Search over share of Ge replaced by Ti for a given lattice parameter c of GeO2 (P3_121)

The question is which share of Ge replaced by Ti brings the lattice parameter c of GeO2 (P3_121) to 6.31 Å, with a tolerance of 0.03 Å. It is answered with MACE-MPA-0 calculations in MACE 0.3.16. Only the following settings can be computed: 0, 33.3, 66.7 and 100 %.

The search begins at 0 %, which gives 5.72 Å. Starting from an extreme setting gave a value that is too low. That leaves settings on one side only, and the next run, with 66.7 %, gives 6.06 Å. The previous step did not go far enough, so 100 % is tried next, with the result 6.31 Å. This run is within the tolerance. No further settings are tried.

The table below lists all runs described above in the order they were performed.

| share replaced (%) | c (Å) |
|---|---|
| 0 | 5.72 |
| 66.7 | 6.06 |
| 100 | 6.31 |